Finding the biaxial strain in the (001) plane that gives SiC (zinc blende) the wanted volume per atom

The goal is a volume per atom of 10.81 Å³ for SiC (zinc blende), within 0.04 Å³. We change the biaxial strain in the (001) plane and calculate the volume per atom with PBEsol, using VASP. Only the settings 0, +1.5, +3 and +4.5 % can be used for the runs.

We start at +4.5 %. The result is 10.93 Å³. The current value is too high. Because stretching a crystal usually gives it more volume, the next setting is +1.5 %. This run gives 10.55 Å³. A linear estimate from the last two runs gives about +3.6 %. The nearest setting available is +3 %. There we get 10.74 Å³. We stop here. The target of 10.81 Å³ lies between the values from +3 % and +4.5 %, and no setting lies between them. Both values are outside the tolerance. +3 % comes closest with 10.74 Å³. Interpolation gives an estimate of about +3.6 %.